A target volume per atom among crystals that contain sulfur

Goal: among 11 crystals that contain sulfur, one with a volume per atom of 28.446 Å³, within 0.400 Å³. The volume per atom is calculated per candidate with PBE in VASP 6.6.1.

The mean atomic mass needs no new calculation. Its values for all candidates are:

| candidate | mean atomic mass (u) |
|---|---|
| ZrIn2S2N2 (P-6m2) | 59.00 |
| Ga2TeS (Pmn2_1) | 74.78 |
| ZnHgTeS (Cm) | 106.41 |
| PtWSe2S2 (Imm2) | 100.16 |
| TlAgTeS (P1) | 117.98 |
| AlGaS3 (R-3) | 38.58 |
| OsS2 (Pa-3) | 84.78 |
| NbTeS (F-43m) | 84.19 |
| AlAgS2 (I-42d) | 49.74 |
| YS (rock salt) | 60.48 |
| Mg2HgS3 (P6_3mc) | 57.56 |

Earlier results for crystals that contain sulfur show that those with a higher mean atomic mass mostly have a larger volume per atom. This guides the choice of the next candidate. Starting with OsS2, we get 15.152 Å³. The value is too low. TlAgTeS, with a higher mean atomic mass of 117.98 u, comes next and gives 31.107 Å³. A straight line through the last two results puts the target at a mean atomic mass of about 112.44 u. Of those left, ZnHgTeS comes nearest (106.41 u), and it gives 28.050 Å³. This crystal is the one that was looked for, and the search ends.